## Finding the strain along [001] under uniaxial stress that gives Ga2Au (antifluorite) its wanted uniaxial stress

For Ga2Au (antifluorite), we search for the strain along [001] under uniaxial stress that yields a uniaxial stress of -0.772 GPa within 0.050 GPa, running r2SCAN calculations in the unnamed plane-wave code. We restrict the runs to -2.4, -1.2, +1.2 and +2.4 %, and no intermediate settings are computed.

The search starts at +2.4 %, where the result is 0.348 GPa.

The search now has a value that is too high. Because more stretching needs more tensile stress, it turns to +1.2 %, and this run produces 0.165 GPa.

Still short of the target after a step in the right direction, the search proceeds to -2.4 % and finds -0.742 GPa.

This meets the target of -0.772 GPa within the tolerance, so no further runs are needed.

The table below lists every run described above, in the order in which it was made.

```
strain (%)  uniaxial stress (GPa)
2.4                         0.348
1.2                         0.165
-2.4                       -0.742
```